## Screening crystals of two elements for density

Problem: find one of 11 crystals of two elements with a density of 6.340 g/cm³, allowing 0.200 g/cm³. Calculations use revPBE+D3(BJ) in VASP, one candidate at a time. For all candidates, the mean atomic mass is available beforehand:

| candidate | mean atomic mass (u) |
|---|---|
| PbF2 (fluorite) | 81.7 |
| TiC (WC type) | 29.9 |
| SnSe (Pnma) | 98.8 |
| CaO (rock salt) | 28.0 |
| CoO (rock salt) | 37.5 |
| HfC (rock salt) | 95.3 |
| KBr (rock salt) | 59.5 |
| InAs (zinc blende) | 94.9 |
| GaN (zinc blende) | 41.9 |
| SiC (zinc blende) | 20.0 |
| BN (zinc blende) | 12.4 |

In earlier results for crystals of two elements, crystals with a higher mean atomic mass mostly have a higher density. This rule, which applies to crystals of two elements, directs the search.

Start with CaO. The result is 3.391 g/cm³. This is too low, so a crystal with a higher mean atomic mass is tried next: KBr, whose mean atomic mass is 59.5 u. It gives 2.742 g/cm³. This departs from the rule of thumb, since the result for KBr moved away from the target. The mean atomic mass is not all that counts. The search continues. Since the value falls short of the target, we pick SnSe, with a higher mean atomic mass of 98.8 u. Its result is 6.404 g/cm³. Since this agrees with the target 6.340 g/cm³, the crystal sought has been found.